The question is which of 14 crystals of space group R3m has a maximum zone-centre phonon frequency without LO shift of 943 cm⁻¹, within 20 cm⁻¹. I calculated the maximum zone-centre phonon frequency without LO shift for one candidate at a time, with PET-MAD-S 1.6 in UPET 0.3.1.

Here is the volume per atom of each candidate, taken from earlier calculations.

| candidate | volume per atom (Å³) |
|---|---|
| ZnHgSeS | 24.4 |
| Al5Sb3P2 | 25.7 |
| In5As3P2 | 27.3 |
| K2Mg3Ga3 | 23.3 |
| Si6SnC | 18.7 |
| TiNbAlC | 14.2 |
| Zr2Si3Ge4C | 18.3 |
| NaPTeSe | 24.3 |
| NaAsNCl | 16.1 |
| Si4SnC5 | 11.5 |
| CuAgSn | 18.1 |
| GaB6Sb2As5 | 16.2 |
| ZnCdSeS | 24.0 |
| AlGa5InSb7 | 29.8 |

Earlier results tell us something about crystals of space group R3m. When the volume per atom is larger, the maximum zone-centre phonon frequency without LO shift is mostly lower. I relied on that. The first candidate is In5As3P2. Its maximum zone-centre phonon frequency without LO shift comes out as 323 cm⁻¹. The value is too low. Next came TiNbAlC, with a smaller volume per atom of 14.2 Å³. That gives 658 cm⁻¹. That is too low. So the next candidate has a smaller volume per atom: Si4SnC5, at 11.5 Å³. It gives 930 cm⁻¹. So this is the crystal that meets 943 cm⁻¹.